To locate the biaxial strain in the (100) plane that brings the mean nearest-neighbour distance of Ba2HfS4 (I4/mmm) to 2.6890 Å (tolerance 0.0030 Å), we carried out a series of PBE calculations with ABINIT. Calculations are available only at the following settings: -1.5, -0.75, 0, +0.75 and +1.5 %.

The search started at 0 % with a result of 2.6780 Å. Because stretching a crystal usually moves its atoms apart, a value that is too low indicates on which side the target lies. The next run was therefore made at +0.75 % and yielded 2.6899 Å. The result is within the tolerance, so no further runs were required. Interpolation between the calculated points places the exact value of 2.6890 Å near +0.693 %.